# Target transverse strain of In (bcc): determination of the strain along [111] under uniaxial stress

At which strain along [111] under uniaxial stress does the transverse strain of In (bcc) reach -0.86 %, within 0.08 %? Calculations with PBEsol in SIESTA answer this. Calculations are available only at -2, -1, +1 and +2 %.

A first run at -1 % yields 0.38 %. The current value is too high. It is known that a crystal that is stretched in one direction usually shrinks across it, so the search moves to +1 % and obtains -0.34 %.

By a straight line through the last two results, the target lies at about +2.4 %. Run at the nearest setting, +2 %: -0.87 %. The target -0.86 % is met within the tolerance, which ends the search after three runs.